Question: at which biaxial strain in the (001) plane does the strain normal to the plane of HfO2 (Pca2_1) reach 0.621 %, within 0.100 %? We answer this with SevenNet-0 calculations in SevenNet. Runs can be done at -2, -1, +1 and +2 % and nowhere else. Any answer has to come from one of these settings.

Run 1 is at -2 % and gives 1.371 %. So far the result is too high. From physics, a crystal that is stretched in a plane usually gets thinner across it. The next setting is chosen on the side this points to. -1 % gives 0.661 %. That is close enough to 0.621 %. We stop after two runs.